At which biaxial strain in its plane does CaH2O2 (single layer) reach a band gap of 4.417 eV, within 0.005 eV? We answer that by running LDA calculations in GPAW. All structures had already been relaxed with PBE before these calculations. The runs are limited to 0, +0.75, +1.5 and +3 %, with nothing in between.

We start at 0 % and get 4.443 eV. Here the first run already used the outermost setting and landed too high. With only one side left to try, we take +1.5 %, and the result is 4.391 eV. The linear estimate from the last two runs puts the target at about +0.75 %. At +0.75 %, the nearest option, we get 4.417 eV. That's within the tolerance of the target, so we can stop here.